We wish to determine the biaxial strain in the (111) plane that brings the density of Cs2AgSbCl6 (Fm-3m) to 3.985 g/cm³, to within 0.005 g/cm³. The calculations are made in SIESTA 5.4.2 with WC. The available settings are limited to 0, +1.2, +2.4 and +3.6 %, and the answer must be sought among these.

A first calculation is made at 0 %. The result is 4.021 g/cm³.

The value so far is too high. We know that stretching a crystal usually lowers its density, so the next setting to try is +1.2 %. It gives 3.988 g/cm³. The value agrees with the target of 3.985 g/cm³ within the tolerance, which concludes the search after two runs.